The task is to find, among 9 crystals that contain boron, one with an entropy at 298 K of 9.9 J/(K·mol of atoms), within 0.6 J/(K·mol of atoms). Candidates are calculated one after another with PET-OMAD-S in UPET 0.3.1. For each candidate, the volume per atom is available from earlier calculations:

| candidate | volume per atom (Å³) |
|---|---|
| Zr2AlB6 (R-3m) | 9.65 |
| B2PN (P3m1) | 8.68 |
| Ga3BN4 (P-43m) | 9.77 |
| Ti2VB6 (R-3m) | 8.12 |
| LuNi2B2C (I4/mmm) | 10.27 |
| GaInBP3 (P3m1) | 18.68 |
| InB3As4 (P-43m) | 16.98 |
| Zr2HfB6 (R-3m) | 9.97 |
| InB3P4 (P-43m) | 14.62 |

The choice is guided by earlier results for crystals that contain boron, in which a larger volume per atom mostly goes with a higher entropy at 298 K. The search begins with Zr2HfB6, for which the entropy at 298 K is 13.5 J/(K·mol of atoms). The value is too high. Ti2VB6, whose volume per atom is smaller at 8.12 Å³, comes next and gives 9.5 J/(K·mol of atoms). This crystal meets the target within the tolerance, and no further candidates need to be checked.